Goal: find which of 14 crystals of space group Fm-3m has a density of 19.46 g/cm³, within 0.50 g/cm³. We calculate the density one candidate at a time with PET-OMat-S in UPET. Known mean atomic mass values for the candidates:

| candidate | mean atomic mass (u) |
|---|---|
| MnCo6O8 | 36 |
| KBaTi2O6 | 37 |
| Sr2FeMoSe6 | 80 |
| Cs2NaCoF6 | 46 |
| CrW3 | 151 |
| Rb2PtBr6 | 94 |
| Sr2GaSbO6 | 46 |
| GaSn3 | 106 |
| NaLaHf2O6 | 61 |
| Y2AlBiO6 | 51 |
| Ba2YTaO6 | 64 |
| Cu7Ge | 65 |
| GaPt7 | 179 |
| Ba2ScNbO6 | 51 |

Among crystals of space group Fm-3m, a higher mean atomic mass mostly goes with a higher density in earlier results. We use that to guide the choice.

Run 1 is Rb2PtBr6, and the density comes out as 4.53 g/cm³. Too low, so we chose GaPt7, with a higher mean atomic mass of 179 u. It gives 19.23 g/cm³. That settles it: this is the crystal we were looking for.